### Screening crystals that contain hafnium by their band gap

Here we search 9 crystals that contain hafnium for one whose band gap comes to 4.66 eV within 0.20 eV. Calculations with LAK in VASP are run for one candidate at a time.

We begin with what earlier calculations tell us: the formation energy of every candidate, shown in the table below.

```
candidate     structure  formation energy (eV/atom)
HfSnO4         I4_1/amd                       -2.72
HfNiSi     half-Heusler                       -0.73
ZrHf2GeO8         P-42m                       -3.40
HfGe2SnO8          Cmm2                       -2.37
KLaHf2O6          I-42m                       -3.67
HfAlPd2          I4/mmm                       -0.73
HfPt2            I4/mmm                       -1.17
Hf2SiGeO8          C2/m                       -3.02
HfO2             Pca2_1                       -3.93
```

A useful guide here comes from earlier results for crystals that contain hafnium. In these, a higher formation energy is mostly found together with a smaller band gap, and we chose candidates accordingly. The first candidate is HfPt2, and its band gap comes out as 0.00 eV. Since we are below the target, we look for a lower formation energy. For KLaHf2O6 it is -3.67 eV/atom, and the result is 4.70 eV. This is the crystal we were looking for, so the search ends here after two runs.